We look for a crystal among 12 films with (001) faces whose band gap is 2.5 eV, to within 0.1 eV. Candidates are calculated one by one with r2SCAN in the unnamed plane-wave code. The table below lists the mean nearest-neighbour distance of each candidate, taken from earlier calculations.

```
candidate      crystal structure                     film  mean nearest-neighbour distance (Å)
Nb2W(001)                 I4/mmm                    9.7 Å                                2.745
TiMo2Si6(001)               C222                   19.5 Å                                2.503
MgTe(001)              rock salt                    9.0 Å                                2.902
Zr3HfO8(001)                Immm                   10.4 Å                                2.027
AlGaPd16(001)                  –   8 Å, Ga at the surface                                2.659
TiO2(001)               I4_1/amd                    9.6 Å                                1.931
WGe(001)                   P2_13                   10.0 Å                                2.522
LuZrS2(001)                    –  11 Å, Zr at the surface                                2.641
Li2TiF6(001)            P4_2/mnm                   18.1 Å                                1.891
BaTiS4(001)                 C2/c                   13.9 Å                                2.320
LiCu2F5(001)                Cmcm                    4.9 Å                                1.870
KAgSiO3(001)                C2/c                   10.0 Å                                1.862
```

The choice is guided by what earlier results show for films with (001) faces: where the mean nearest-neighbour distance is larger, the band gap is mostly smaller.

The first candidate is WGe(001), whose band gap comes out at 0.0 eV. The value lies below the target. The next candidate, TiO2(001), has a smaller mean nearest-neighbour distance of 1.931 Å and yields 1.8 eV. Since the value falls short of the target, KAgSiO3(001) was taken next because of its smaller mean nearest-neighbour distance of 1.862 Å. The result is 2.5 eV. The search therefore ends with this crystal.